At which biaxial strain in the (001) plane does the mean nearest-neighbour distance of In5As4P (Cm) reach 2.6060 Å, within 0.0020 Å? You answer this with AM05 calculations in SIESTA 5.4.2. You can run the calculation only at -4.5, -3, -1.5 and 0 %.

At 0 %, the first calculation yields 2.6218 Å. The current value is too high. From physics we know that stretching a crystal usually moves its atoms apart, so −1.5 % is the sensible next choice. It yields 2.6050 Å. This lies within the tolerance, so the search stops.